For HfCoNiSi2 (I-4m2), we want a mean nearest-neighbour distance of 2.3450 Å (within 0.0008 Å) and ask which biaxial strain in the (001) plane gives it. Calculations with PBEsol in VASP were used to find out. Only the settings -2.4, -1.6, -0.8 and 0 % were possible for the runs.

At 0 %, the result is 2.3562 Å. So far the value is too high. We know that stretching a crystal usually moves its atoms apart, so the next step was -1.6 %, which gave 2.3454 Å. That lies within the tolerance of the target, so no more runs are needed.